**Working out the thickness of a film with (110) faces needed for a given surface energy in Al2AsP (Pmn2_1)**

What we set out to find was the thickness of a film with (110) faces that brought the surface energy of Al2AsP (Pmn2_1) to 0.813 J/m² within 0.007 J/m², using r2SCAN calculations in VASP. Only the settings 3.4, 6.8, 10.2 and 13.6 Å are admissible for the calculations.

We started at 13.6 Å and got 0.834 J/m². That first run, at the outermost setting, gave a value that was too high. Nothing lay past it, so we went the other way to 10.2 Å, and the result was 0.831 J/m². That step went the right way but not far enough, so we went further, to 6.8 Å. It gave 0.814 J/m². This result was close enough to the target of 0.813 J/m², and the search ended after three runs.

The runs we described are gathered here in the order in which we carried them out.

<table>
<tr><th>thickness (Å)</th><th>surface energy (J/m²)</th></tr>
<tr><td>13.6</td><td>0.834</td></tr>
<tr><td>10.2</td><td>0.831</td></tr>
<tr><td>6.8</td><td>0.814</td></tr>
</table>